So, for GaAlAs2 (P3m1), we're looking for the pressure where the volume per atom comes out at 22.535 Å³, within 0.030 Å³. Each run is a GFN1-xTB calculation in tblite. Here the choice is fixed in advance: a run is possible at 0, 0.5, 1, 1.5 and 2 GPa and at no other setting.

We start at 0 GPa and get 22.807 Å³. So far the result is too high. We know that pressure lowers the volume per atom. That points us to 0.5 GPa, which comes out at 22.627 Å³. Still short of the target after that step, so the next run goes further, to 1.5 GPa. It gives 22.288 Å³. From a linear estimate based on the last two runs, the target should be near 0.77 GPa, so the next run is at 1 GPa, the nearest available, giving 22.453 Å³. Here the target, 22.535 Å³, is bracketed by 0.5 GPa and 1 GPa, and there is nothing available in between. Neither result is close enough. 1 GPa comes nearest, at 22.453 Å³. Interpolating linearly, the target would sit at roughly 0.76 GPa.